# Finding the strain along [111] under uniaxial stress that gives MgO (rock salt) a chosen mean nearest-neighbour distance

We want to know at which strain along [111] under uniaxial stress the mean nearest-neighbour distance of MgO (rock salt) comes to 2.089 Å, allowing a deviation of 0.001 Å. Calculations with r2SCAN in VASP 6.6.1 give the answer. You may choose only among -2.4, -1.6, -0.8 and 0 %, since no other settings can be run.

As a starting point, we take 0 %. The result is 2.097 Å. We know that stretching a crystal usually moves its atoms apart. With the current value too high, this points to -0.8 % as the next setting, which gives 2.093 Å.

Following a straight line through the last two points, the target should lie near -1.60 %. So the next run is at -1.6 %, the closest setting, and gives 2.089 Å. With this result close enough to 2.089 Å, the search ends after three runs.